The question is at which biaxial strain in the (001) plane the maximum zone-centre phonon frequency without LO shift of B2SbAs (P-4m2) reaches 667.42 cm⁻¹, within 2.00 cm⁻¹. It is answered by r2SCAN calculations in VASP. Runs may be carried out at -2, -1, 0, +1 and +2 %, and at no other settings.

At -2 %, a value of 704.45 cm⁻¹ is found in the first run. Too high a value was returned by the first run, made at an extreme setting. This left settings on a single side, of which 0 % was taken next. It gave 680.36 cm⁻¹. A straight line through the last two runs reaches the target at about +1.1 %. The nearest available setting, +1 %, gives 668.14 cm⁻¹. This result is accepted, as it falls within the tolerance of the target. The search required three runs.

The runs described in this section are listed below in chronological order.

| strain (%) | max. phonon at Γ, no LO shift (cm⁻¹) |
|---|---|
| -2 | 704.45 |
| 0 | 680.36 |
| 1 | 668.14 |